The shear strain between [100] and [001] is sought at which the maximum atomic spin moment of Mn2GaCoN (P4/mmm) comes to 1.56 μB (tolerance 0.01 μB). Method: PBE in VASP 6.6.1. Only the settings 0, +2.25, +4.5 and +6.75 % are available for runs.

A first run at 0 % yields 1.53 μB.

With the extreme setting the value is too low, which leaves settings on one side only. +2.25 % comes next and gives 1.56 μB.

The result is close enough to 1.56 μB, so the search is complete after two runs.